**Locating a chosen density of states near the Fermi level within films with (10-10) faces**

To find which of 13 films with (10-10) faces has a density of states near the Fermi level of 1.297 states/eV per atom within 0.040 states/eV per atom, I calculated the candidates one by one with PBEsol in Quantum ESPRESSO. Each candidate's mean nearest-neighbour distance was already available from earlier calculations. I list them here.

```
candidate       crystal structure                     film  mean nearest-neighbour distance (Å)
NbMoAs2(10-10)              P-3m1                   14.4 Å                                2.516
TiPdGe(10-10)               P-62m                    7.6 Å                                2.533
Nb2C(10-10)             CdI2 type                    8.1 Å                                2.136
La2Sc(10-10)                    –  10 Å, Sc at the surface                                3.365
Ir(10-10)                     hcp                    7.1 Å                                2.623
NbCu(10-10)             NiAs type                   13.8 Å                                2.398
ZrV2N3(10-10)               P-3m1                   10.5 Å                                1.980
NbMo2(10-10)                    –  12 Å, Mo at the surface                                2.614
TaN(10-10)                  P-62m                   12.0 Å                                2.072
ZrTi(10-10)                 P-3m1                    7.9 Å                                2.864
TiNbAlC(10-10)              P-3m1                   10.6 Å                                2.269
ZrRuAs(10-10)               P-62m                    5.7 Å                                2.571
NbC(10-10)              NiAs type                    8.0 Å                                2.168
```

For films with (10-10) faces, earlier calculations show that the density of states near the Fermi level mostly rises with the mean nearest-neighbour distance: a larger mean nearest-neighbour distance usually comes with a higher density of states near the Fermi level. This guided my choice. Starting with NbCu(10-10), I obtain 0.702 states/eV per atom. Because this is too low, I picked Ir(10-10) next, with a larger mean nearest-neighbour distance (2.623 Å). The calculation yields 1.313 states/eV per atom. With this result, the crystal meets the target value 1.297 states/eV per atom, and no further candidates were needed.